## Searching films with (110) faces for a target electron affinity

We search 16 films with (110) faces for one with an electron affinity of 3.53 eV, within 0.20 eV, computing candidates one by one with PBEsol in VASP 6.6.1. For each candidate, the band gap from earlier calculations is as follows.

```
candidate,crystal structure,film,band gap (eV)
PbTe(110),rock salt,4.6 Å,1.05
Si4SbN3O2(110),–,"9 Å, Sb at the surface",0.66
YAl2N3(110),Cmc2_1,15.0 Å,2.17
Cd2As2O7(110),C2/m,10.9 Å,1.95
Ga5Sb2As3(110),–,"10 Å, Sb at the surface",0.28
CsCl(110),CsCl type,17.3 Å,4.51
TiNiSi(110),half-Heusler,9.8 Å,0.00
KHS(110),Pmc2_1,4.1 Å,3.00
MgS(110),rock salt,14.6 Å,1.76
MgSiN2(110),I-42d,6.5 Å,2.36
Ga3Sb2As(110),Cmc2_1,8.3 Å,1.07
AlAs(110),zinc blende,18.1 Å,0.84
ZnBe3O4(110),Amm2,6.4 Å,2.49
PtSnS4(110),Imma,7.6 Å,0.51
SnS2(110),I-42d,10.2 Å,1.52
MgO(110),rock salt,14.9 Å,2.17
```

The choice is guided by earlier results for films with (110) faces: where the band gap is larger, the electron affinity is mostly smaller. We start with Ga3Sb2As(110), which gives 3.81 eV. Above target, so we choose a larger band gap. SnS2(110) (1.52 eV) gives 4.96 eV. The rule of thumb fails for SnS2(110), whose result moved away from the target. Band gap is not everything, so we keep going. With the result too high, we turn to ZnBe3O4(110), which has a larger band gap (2.49 eV). Result: 3.59 eV. The search is therefore over: this crystal meets 3.53 eV.